Here the task is to find the biaxial strain in the (001) plane that brings the maximum atomic spin moment of Ca2CrO4 (I4/mmm) to 1.733 μB, with a tolerance of 0.006 μB. The runs are done with PBEsol in SIESTA. The crystal structures had been relaxed beforehand with a different method, PBE. Runs are possible at -1.5, 0, +1.5 and +3 %, and at no other settings.

Starting at 0 %, I find 1.675 μB. So far the result is too low, but one point alone does not show the direction. At −1.5 % I obtain 1.617 μB. Drawing a straight line through the last two results, I expect the target near +1.5 %. I take the closest available setting, +1.5 %, and get 1.715 μB. Right direction, too small a step. Moving on to +3 %, I find 1.744 μB. No available setting works here. The target of 1.733 μB falls between the results of the neighbours +1.5 % and +3 %, and neither is within the tolerance. The closest is +3 % at 1.744 μB. Interpolating linearly, I would expect the target at roughly +2.4 %.